### Finding a crystal with the wanted minimum direct gap among crystals of four elements

We look for a crystal with a minimum direct gap of 5.492 eV, give or take 0.200 eV, among 11 crystals of four elements. The minimum direct gap is computed for one candidate after another, with HSE06@PBE in GPAW 26.7.0. We took structures that had already been relaxed with PBE. The table below lists the mean atomic mass of each candidate, which is already known.

```
candidate	structure	mean atomic mass (u)
Sb4PClO4	C2/m	62
ZrZnB2O6	R-3	27
CsRb3I2Br2	I4/mmm	100
RbPb2IO6	Fm-3m	72
SrAgHSe	P4/nmm	69
MgZn6CdS8	P-42m	49
Sr2ZrSnO6	P4/mbm	48
NaLiP2F12	R-3m	20
HfSiGe2O8	P3	40
Cs3Rb3Br2O2	Fmmm	85
Ga3In3WO12	R3	49
```

Earlier results for crystals of four elements show that those with a higher mean atomic mass mostly have a smaller minimum direct gap, which helps choose where to look next. First up is MgZn6CdS8, with a minimum direct gap of 3.022 eV. Below the target. ZrZnB2O6 has a lower mean atomic mass, 27 u, and gives 6.287 eV. The linear estimate from the last two results is a mean atomic mass of about 32 u. We take HfSiGe2O8, at 40 u the nearest one left, and get 5.424 eV. This crystal meets the requirement, which finishes the search after three runs.